The search is for a crystal among 11 crystals that contain zinc whose formation energy is -0.83 eV/atom within 0.04 eV/atom. Calculations with r2SCAN in VASP 6.6.1 are done for one candidate at a time.

Earlier calculations provide mean nearest-neighbour distance for all candidates, as summarised below.

| candidate | structure | mean nearest-neighbour distance (Å) |
|---|---|---|
| ZnCdSiO4 | Imma | 1.8099 |
| Li2ZnSnS4 | Pc | 2.3675 |
| LiZnP | half-Heusler | 2.4693 |
| Zn2Ag4Si2S7O | P1 | 2.1553 |
| ZnIn2S4 | I-4 | 2.3854 |
| Mg3Zn | P6_3/mmc | 2.9467 |
| ZnPbSbAs | I2_12_12_1 | 2.5907 |
| Zn2Cd2TeSe2S | Pmm2 | 2.4976 |
| ZnHg5Te6 | P31m | 2.7659 |
| Zn4CdSe2S3 | R3m | 2.3830 |
| Zn2GeSnN4 | Pc | 1.9314 |

Earlier results for crystals that contain zinc indicate that those with a larger mean nearest-neighbour distance mostly have a higher formation energy, and the choice was guided by this.

Zn2Cd2TeSe2S was calculated first and gives -0.72 eV/atom. Too high a value is obtained, so the search moves to a smaller mean nearest-neighbour distance. LiZnP, at 2.4693 Å, gives -0.67 eV/atom. Contrary to the rule of thumb, LiZnP moved the result away from the target. Mean nearest-neighbour distance alone does not decide the outcome, and the search goes on. As the result is above the target, Zn4CdSe2S3 was chosen next for its smaller mean nearest-neighbour distance (2.3830 Å). This gives -0.87 eV/atom. This is therefore the crystal that was being looked for, with the target of -0.83 eV/atom met within tolerance.